### Matching a target density of states near the Fermi level within a set of crystals of space group P4/mmm

We have 11 crystals of space group P4/mmm and want the one with a density of states near the Fermi level of 0.67 states/eV per atom, allowing 0.02 states/eV per atom. The density of states near the Fermi level is calculated with rMS-RPBEl in VASP for one candidate at a time.

The table below lists the mean atomic mass of each candidate, which is already known.

| candidate | mean atomic mass (u) |
|---|---|
| CaCuO2 | 33.9 |
| Al4Ni3Ru | 48.1 |
| TaPt | 188.0 |
| In4NiCu | 96.9 |
| TiAlPt2 | 116.3 |
| In4NiAg | 104.3 |
| FeNiPt2 | 126.2 |
| TaRh | 141.9 |
| TaMo2 | 124.3 |
| TaIr | 186.6 |
| Al4Ni3Ag | 49.0 |

To choose the next candidate, we use a trend seen in earlier results for crystals of space group P4/mmm: those with a higher mean atomic mass mostly have a higher density of states near the Fermi level. The first candidate is CaCuO2, and its density of states near the Fermi level comes out as 0.18 states/eV per atom. Since we are below the target, we move to a higher mean atomic mass and try TaIr, with a mean atomic mass of 186.6 u. This gives 0.71 states/eV per atom. The value is too high, so we choose FeNiPt2, which has a lower mean atomic mass of 126.2 u. The calculation gives 0.66 states/eV per atom. We are within the tolerance now, so the search stops here with this crystal after three runs.